Finding the pressure at which CoTe2 (Pnnm) reaches a target shortest interatomic distance

We look for the pressure that brings the shortest interatomic distance of CoTe2 (Pnnm) to 2.537 Å (tolerance 0.001 Å), using PBEsol in the unnamed code. Runs are possible only at 0, 0.3, 0.7, 1.5, 3, 5, 7.5 and 10 GPa.

We start at 10 GPa and get 2.463 Å. The current result is too low. It is known that pressure usually brings the atoms closer together. This points to 7.5 GPa, which gives 2.479 Å.

A straight line through the last two results puts the target at roughly −1.56 GPa. At 0 GPa, the nearest setting available, the value is 2.537 Å. This lies within the tolerance, so the search ends after three runs.